The search covers 13 crystals of space group R3m that contain carbon, with a volume per atom of 17.382 Å³, within 0.400 Å³, as the aim. One candidate at a time is calculated with LDA in CP2K. The table gives the known mean atomic mass of each candidate.

```
candidate   mean atomic mass (u)
Ge3Sn3C2                    74.8
GeSn4C5                     60.8
Si2GeC2                     30.6
SiSn2C                      69.4
SiC                         20.0
Si2GeC                      35.2
VSiBC                       25.5
ZrSiC2                      35.8
Si2Ge3Sn2C                  65.4
VGeBC                       36.6
GeSn5C4                     71.4
SnPbSeC                    104.2
Sc4GeC2                     39.5
```

Among crystals of space group R3m that contain carbon, a higher mean atomic mass has mostly come with a larger volume per atom in earlier results, which guides the selection.

For Si2Ge3Sn2C, the first candidate, the volume per atom comes out as 20.935 Å³. Since the result lies above the target, the next candidate should have a lower mean atomic mass. The choice is Sc4GeC2 (39.5 u), giving 17.644 Å³. This crystal matches the target, and the search ends here.